# The share of Cd replaced by Hg at which Cd4TeSeS2 (Amm2) reaches a target mean nearest-neighbour distance

We search for the share of Cd replaced by Hg that sets the mean nearest-neighbour distance of Cd4TeSeS2 (Amm2) to 2.6480 Å within 0.0002 Å. Each run uses PET-OMat-S in UPET. Calculations are available only at 0, 25, 50, 75 and 100 %.

We begin with 100 %, which gives 2.6601 Å. The opening run, at an extreme setting, returns too high a value. This leaves settings on one side only. With 75 %, the result is 2.6484 Å. The change moved toward the target but fell short. The next run goes further, to 50 %. This yields 2.6474 Å. The search ends without a setting inside the tolerance. The target, 2.6480 Å, falls between the results of the neighbours 50 % and 75 %. Of these, 75 % is closer, at 2.6484 Å. A linear estimate places the target at about 65 %.